The band gap of crystals that contain zirconium and the choice of a candidate

Calculations with rSCAN in VASP are made for one candidate after another, to find which of 10 crystals that contain zirconium has a band gap of 3.60 eV within 0.20 eV. Structural relaxation had been carried out earlier with PBE, not with the method of these calculations. The table below gives the known mean atomic mass of every candidate.

| candidate | mean atomic mass (u) |
|---|---|
| SrCaZr2O6 (P4/mmm) | 40.61 |
| Zr2MnAl (Heusler) | 66.09 |
| Zr4Co4Bi3Sb (P-43m) | 112.44 |
| ZrCoSb (half-Heusler) | 90.64 |
| Zr3NbC4 (R-3m) | 51.83 |
| Zr3HfO8 (C2/c) | 48.35 |
| Zr4C3N (Pm-3m) | 51.87 |
| Ba2ZrTiO6 (Amm2) | 50.97 |
| ZrSb2 (Fddd) | 111.58 |
| ZrHfN2 (P-6m2) | 74.43 |

Within crystals that contain zirconium, earlier data show that crystals with a higher mean atomic mass mostly have a smaller band gap. This is used to direct the search.

1. For the first candidate, ZrSb2, the band gap is found to be 0.00 eV.
2. Since the result is too low, Zr4C3N is chosen next for its lower mean atomic mass of 51.87 u. The result is 0.00 eV.
3. This is too low, so a crystal with a lower mean atomic mass is taken next: Zr3HfO8, whose mean atomic mass is 48.35 u. It gives 4.62 eV.
4. The value lies above the target. The next candidate has a higher mean atomic mass: Zr3NbC4, at 51.83 u, which gives 0.00 eV.
5. The value lies below the target. The next candidate has a lower mean atomic mass: Ba2ZrTiO6, at 50.97 u, which gives 2.57 eV.

The search ends here without a match. On the results so far and the rule guiding the search, the sought crystal should have a mean atomic mass between 48.35 u and 50.97 u, but none of the untried candidates falls in that range. The nearest result was that of Zr3HfO8, at 4.62 eV.